We look for the strain along [0001] under uniaxial stress at which ZrSiC2 (P6_3mc) has a uniaxial stress of 2.8 GPa. A deviation of up to 0.2 GPa is accepted. The calculations use PET-OMAD-S+D3(BJ) in UPET 0.3.1. The only settings that can be computed are -1, -0.5, +0.5 and +1 %.

A first calculation at -1 % yields -2.3 GPa. The last value was too low. It is known that more stretching needs more tensile stress. We therefore try -0.5 %. With this setting the result is -0.9 GPa. A straight line through the last two runs reaches the target at about +0.82 %. The nearest available setting is +1 %. It gives 2.7 GPa. That meets the target of 2.8 GPa. No further runs are needed.